The question is at what pressure the density of CsPbI3 (cubic perovskite) reaches 5.585 g/cm³, to within 0.040 g/cm³. It is answered by calculations with LDA in Quantum ESPRESSO 7.5. Runs can only be done at 0, 1, 2 and 4 GPa. Nothing in between is available.

First run at 0 GPa: 5.144 g/cm³.

2 GPa was chosen next because pressure raises the density and the last value was too low. It comes out at 5.572 g/cm³. Inside the tolerance, so no further runs are needed. Two runs in all.